It was to be determined at which share of Ti replaced by V the lattice parameter c of Ti2O (CdI2 type) comes to 4.8027 Å within 0.0010 Å. Calculations were performed with UPET 0.3.1 at the PET-OMat-S level. Only the settings 0, 5.56, 12.5 and 25 % can be used for the runs.

The starting point was 12.5 %, for which 4.7998 Å was found. With the value below the target and only one run available, a second point was required. At 5.56 %, 4.7946 Å was obtained. Since the change moved the result away from the target, the setting was taken to the other side, to 25 %. It yielded 4.8072 Å. No setting reaches the target within the tolerance. The target of 4.8027 Å lies between the results for the neighbouring settings 12.5 % and 25 %, but neither result is close enough. The closest is obtained with 12.5 %, at 4.7998 Å. A straight line between the two results reaches the target at about 17.4 %.